## Finding the biaxial strain in the (010) plane at which Ta3Nb2C5 (C2/m) reaches a target mean nearest-neighbour distance

This section determines which biaxial strain in the (010) plane brings the mean nearest-neighbour distance of Ta3Nb2C5 (C2/m) to 2.165 Å within 0.003 Å, using PBEsol in GPAW 26.7.0. Calculations are available only at -2.4, -1.2, 0, +1.2 and +2.4 %.

At 0 %, the starting point, the value is 2.213 Å. It is known that stretching a crystal usually moves its atoms apart. Given a result that is too high, the search continued with -2.4 %, which gave 2.165 Å. This satisfies the tolerance around the target 2.165 Å, and the search concludes after two runs.